For TiSi (Cmmm), we look for the pressure that gives a density of 4.668 g/cm³, accepting a deviation of 0.010 g/cm³. The runs are done with GPAW at the PBEsol level. In this protocol, the allowed settings are fixed to 0, 2.5, 5 and 7.5 GPa. Intermediate settings cannot be run.

The starting point is 5 GPa, with a result of 4.604 g/cm³. Known from physics: pressure raises the density. With the current value too low, the search moves to 7.5 GPa and obtains 4.673 g/cm³.

With this, the target of 4.668 g/cm³ is met within the tolerance, and the search stops. For reference, interpolation between the runs gives about 7.32 GPa for exactly 4.668 g/cm³.